Among 8 crystals of space group P-43m, one is wanted with a shear modulus of 36.92 GPa, give or take 1.00 GPa. The shear modulus comes from MACE-MPA-0 calculations in MACE, run for one candidate at a time. Here are the candidates together with their mean nearest-neighbour distance, as found in earlier calculations.

```
candidate   mean nearest-neighbour distance (Å)
NaLi4Ag3S4                               2.6243
Si3P4                                    2.2808
Mg4Cu4AsP3                               2.5218
Rb4HfSe4                                 2.9752
Rb4ZrSe4                                 2.9903
Na3LiCl4                                 2.5530
Rb4TiSe4                                 2.8822
Si3SnC4                                  1.9501
```

The choice here is guided by earlier results for crystals of space group P-43m, where a larger mean nearest-neighbour distance has mostly come with a lower shear modulus.

A first calculation for Mg4Cu4AsP3 yields a shear modulus of 29.35 GPa.

That is below the target. Next comes Si3P4, with a smaller mean nearest-neighbour distance of 2.2808 Å, and it gives 36.98 GPa.

That matches 36.92 GPa within the tolerance, so this crystal is the one sought, found after two runs.